Crystals of space group C2: screening for a given band gap

The question is which of 11 crystals of space group C2 has a band gap of 1.228 eV, within 0.100 eV. I calculated candidates one at a time using PBE in CP2K.

From earlier calculations I have the mean nearest-neighbour distance for every candidate:

```json
[
  {"candidate": "LuY3Mg2", "mean nearest-neighbour distance (Å)": 3.403},
  {"candidate": "TiVSi3Ge", "mean nearest-neighbour distance (Å)": 2.533},
  {"candidate": "Zr3Hf3O2", "mean nearest-neighbour distance (Å)": 2.257},
  {"candidate": "Li2HfMoO6", "mean nearest-neighbour distance (Å)": 1.974},
  {"candidate": "Li2Al2TeSe3", "mean nearest-neighbour distance (Å)": 2.486},
  {"candidate": "NaCrP2S7", "mean nearest-neighbour distance (Å)": 2.174},
  {"candidate": "LaTa2AlSe8", "mean nearest-neighbour distance (Å)": 2.534},
  {"candidate": "LaYSi2O7", "mean nearest-neighbour distance (Å)": 1.767},
  {"candidate": "WSi3O8", "mean nearest-neighbour distance (Å)": 1.648},
  {"candidate": "ZrHfTi2Si6Ge2", "mean nearest-neighbour distance (Å)": 2.627},
  {"candidate": "Al8Cu3Rh", "mean nearest-neighbour distance (Å)": 2.522}
]
```

Earlier results for crystals of space group C2 show that those with a larger mean nearest-neighbour distance mostly have a smaller band gap. I used this to guide the choice. First candidate: Al8Cu3Rh, with 0.000 eV. Since the result is below the target, I picked NaCrP2S7, with a smaller mean nearest-neighbour distance of 2.174 Å. Its result is 1.313 eV. This is the crystal I was looking for, so the search ends here.